# Finding the pressure that gives ScGaS3 (P3m1) a chosen minimum direct gap

For ScGaS3 (P3m1), the minimum direct gap should reach 2.41 eV, within 0.01 eV. The pressure needed is found with G0W0@PBEsol in VASP. These calculations use structures previously relaxed with PBE+D3(BJ). Calculations are available only at 0, 0.5, 1 and 1.5 GPa.

A first run at 1.5 GPa yields 2.50 eV. At the first setting, which lies at one end of those available, the value is too high. It follows that the next candidate is 0.5 GPa. This run gives 2.44 eV.

A straight line through the last two runs reaches the target at about 0.00 GPa. The nearest available setting, 0 GPa, gives 2.41 eV. This is within the tolerance, so the search ends after three runs.

For reference, the runs are listed below in the order they were made.

| pressure (GPa) | minimum direct gap (eV) |
|---|---|
| 1.5 | 2.50 |
| 0.5 | 2.44 |
| 0 | 2.41 |